### Picking one crystal from crystals of the CdI2 type by its basal-plane phonon-limited resistivity at 300 K

Target: a basal-plane phonon-limited resistivity at 300 K of 10.13 μΩ cm, within 1.00 μΩ cm, among 11 crystals of the CdI2 type. Calculations run one candidate at a time, with PBEsol in the unnamed plane-wave code.

Each candidate and its Drude plasma energy, computed earlier:

| candidate | Drude plasma energy (eV) |
|---|---|
| Cu2Rh | 6.62 |
| TiNb2 | 5.14 |
| CaSi2 | 3.36 |
| Nb2Si | 5.49 |
| Cu2Ir | 6.65 |
| Ag2Pt | 7.03 |
| PtTe2 | 4.74 |
| TaW2 | 7.40 |
| SrSi2 | 3.46 |
| Ta2Nb | 7.17 |
| Ti2O | 3.63 |

Guide for the choice: in earlier results for crystals of the CdI2 type, Drude plasma energy and basal-plane phonon-limited resistivity at 300 K mostly move in opposite directions, a higher Drude plasma energy with a lower basal-plane phonon-limited resistivity at 300 K.

1. Starting with CaSi2: 18.45 μΩ cm.
2. That is too high, so the next candidate should have a higher Drude plasma energy: Ti2O, with 3.63 eV, which gives 33.68 μΩ cm.
3. Ti2O breaks the rule of thumb: its result lies further from the target. The Drude plasma energy does not settle everything, and the search continues. Since the value is too high, Nb2Si is tried next for its higher Drude plasma energy of 5.49 eV. It gives 15.34 μΩ cm.
4. Since the value is too high, Cu2Ir is tried next for its higher Drude plasma energy of 6.65 eV. It gives 9.64 μΩ cm.

That matches the target of 10.13 μΩ cm within the tolerance. Search done after four runs.